We seek the biaxial strain in the (010) plane that brings the effective hole mass of Ti4Pb2O9F2 (C2/m) to 2.97 mₑ, within 0.06 mₑ, using GLLB-SC calculations in GPAW. The geometries used here come from a relaxation with r2SCAN. The admissible settings are -2, -1, 0, +1 and +2 %, and no others.

First result, at 0 %, is 2.15 mₑ. The result falls short of the target. To find the direction, a second run is made at +2 %, giving 2.99 mₑ. The target is 2.97 mₑ, and this result is within the tolerance. Total: two runs.